Using PBE in VASP, we look for the strain along the line at right angles to a shortest lattice vector under uniaxial stress at which the film height of SnBiSbTe4 (single layer) comes to 11.18 Å, with a tolerance of 0.01 Å. We can only run the calculations at 0, +1, +2 and +3 %.

At 0 %, our first run yields 11.23 Å. I start at one end of the range, and the result is too high. This leaves settings on one side only. With +2 %, the value becomes 11.14 Å. We fit a straight line to the last two runs and find the target at roughly +1.1 %. Running at +1 %, the nearest available setting, gives 11.18 Å. This meets the target of 11.18 Å within the tolerance, and the search finishes after three runs.